Selecting from crystals of space group C2/m by their band gaps

Which of 11 crystals of space group C2/m has a band gap of 0.9 eV, within 0.2 eV? To answer this, r2SCAN+rVV10 calculations are run in VASP on one candidate after another. Before these calculations, the structures were relaxed with a different method, PBE+D3(BJ).

The known values of the mean atomic mass for the candidates are collected in the following table.

```
candidate  mean atomic mass (u)
VPt2Se6                   101.7
TiPtS4                     61.9
LiGaCl4                    36.4
MgCdCl4                    46.4
Sb2S3                      67.9
VSn2S6                     53.4
BiSbSe3                   113.5
AlCl3                      33.3
HfSnSe4                   102.2
ZrPtS4                     69.1
HfPtS4                     83.6
```

Among crystals of space group C2/m, earlier results show that those with a higher mean atomic mass mostly have a smaller band gap. This trend guided the choice of candidates. The search begins with LiGaCl4, for which the calculation gives 3.7 eV. This is too high, so a crystal with a higher mean atomic mass is tried next: ZrPtS4, whose mean atomic mass is 69.1 u. It gives 0.6 eV. The last two results define a straight line that reaches the target at a mean atomic mass of about 65.9 u. Of the candidates not yet calculated, Sb2S3 (67.9 u) is closest, and its result is 1.0 eV. This value meets the target within the tolerance, so this crystal is the one being looked for.